### Finding the biaxial strain in the (001) plane that gives HfWO4 (Cmmm) a chosen mean nearest-neighbour distance

We want to find the biaxial strain in the (001) plane at which HfWO4 (Cmmm) has a mean nearest-neighbour distance of 2.0352 Å, within 0.0005 Å. To find it, we use calculations with PBE, carried out in the unnamed code. Calculations are available only at the following settings: -1.5, -1, -0.5 and 0 %.

The first run, at 0 %, gives 2.0420 Å. The value so far is too high. Since stretching a crystal usually moves its atoms apart, the next setting should lie on the side this indicates, so we try −0.5 %. It gives 2.0384 Å. If we draw a straight line through the last two results, it meets the target near −0.94 %. We run at −1 %, the closest setting available, and obtain 2.0349 Å. This lies close enough to the target, and we stop here.

All the runs discussed so far appear in the table below, listed in the order they were done.

| strain (%) | mean nearest-neighbour distance (Å) |
|---|---|
| 0 | 2.0420 |
| −0.5 | 2.0384 |
| −1 | 2.0349 |